### Density of states near the Fermi level of Rh (fcc) as a function of share of Rh replaced by Ag

Which share of Rh replaced by Ag gives Rh (fcc) a density of states near the Fermi level of 1.374 states/eV per atom, within 0.030 states/eV per atom? This is found by calculation, with PBEsol in Quantum ESPRESSO. Calculations are limited to 0, 50, 75 and 100 %.

At 100 %, the first calculation gives 0.278 states/eV per atom. The first run used the setting at one end of the range, and its value was too low. Only settings on one side remain, so 50 % is next. It gives 1.292 states/eV per atom. Closer, but not there yet. Going on to 0 % gives 1.358 states/eV per atom. That meets the target of 1.374 states/eV per atom within the tolerance, so no further runs are needed.